### Finding a wanted elastic constant C11 among crystals that contain lanthanum

Here we go through 14 crystals that contain lanthanum, calculating the elastic constant C11 of one at a time with SevenNet-l3i5 in SevenNet, until one reaches 105 GPa within 7 GPa. From earlier calculations, the candidates have the following mean nearest-neighbour distances.

| candidate | mean nearest-neighbour distance (Å) |
|---|---|
| LaYAl2O6 (P-3m1) | 1.9598 |
| NaLaRu2O6 (P4/mmm) | 2.1236 |
| RbLaZr2O6 (P4/mmm) | 2.2589 |
| LaY2TiO6 (P3m1) | 2.2408 |
| La2MnFeSi2 (P-4m2) | 2.5871 |
| LaTa2CuO7 (I-4m2) | 2.0358 |
| La2ZrS2N2 (P-6m2) | 2.5225 |
| LaLuYScO6 (R3) | 2.1852 |
| La2MgSiO6 (R-3) | 1.9740 |
| La2TiRuO6 (P4/mmm) | 2.1215 |
| La2TiPbO6 (R-3) | 2.1260 |
| La2MnCoGe2 (P-4m2) | 2.6656 |
| La3TiO6 (P-62m) | 2.1300 |
| La2In8Co (P4/mmm) | 3.0758 |

The choice is guided by a trend seen in earlier results for crystals that contain lanthanum: a larger mean nearest-neighbour distance mostly means a lower elastic constant C11.

We start with LaYAl2O6, which gives 181 GPa.

Too high, so we pick a larger mean nearest-neighbour distance. For RbLaZr2O6, with 2.2589 Å, we get 281 GPa.

The rule of thumb fails for RbLaZr2O6, whose result lies further from the target. So the mean nearest-neighbour distance is only part of the story, and we go on. Since the value is too high, we move to La2In8Co, which has a larger mean nearest-neighbour distance (3.0758 Å). The result is 83 GPa.

We need a higher value, so we choose La2MnCoGe2 with its smaller mean nearest-neighbour distance of 2.6656 Å. It gives 103 GPa.

This is the crystal we were after, which ends the search after four runs.